## Searching among crystals of two elements for a crystal with a given density

The task is to pick from 14 crystals of two elements one whose density is 4.172 g/cm³, to within 0.400 g/cm³. I run LAK calculations in VASP 6.6.1 for one candidate after another. For every candidate the mean atomic mass is known beforehand:

| candidate | structure | mean atomic mass (u) |
|---|---|---|
| WMo3 | Immm | 117.92 |
| SrCd | CsCl type | 100.02 |
| Ta3Cu2 | P-3m1 | 133.99 |
| MgCd3 | R-3m | 90.38 |
| In2O3 | R3m | 55.53 |
| Ti7Ir | Pm-3 | 65.91 |
| V2Ni | antifluorite | 53.53 |
| NbGe | P2_13 | 82.77 |
| LuAu | CsCl type | 185.97 |
| GaP | R-3m | 50.35 |
| CdSe | wurtzite | 95.69 |
| SiSn | R3m | 73.40 |
| Si7Sn | Amm2 | 39.41 |
| FePt3 | Cu3Au type | 160.27 |

Earlier results for crystals of two elements show that those with a higher mean atomic mass mostly have a higher density. I use this to choose the next candidate.

1. I begin with Ti7Ir and get a density of 6.434 g/cm³.
2. To bring the value down I need a lower mean atomic mass, so I calculate GaP (50.35 u) and find 3.936 g/cm³.

This is the crystal I was looking for, found after two runs.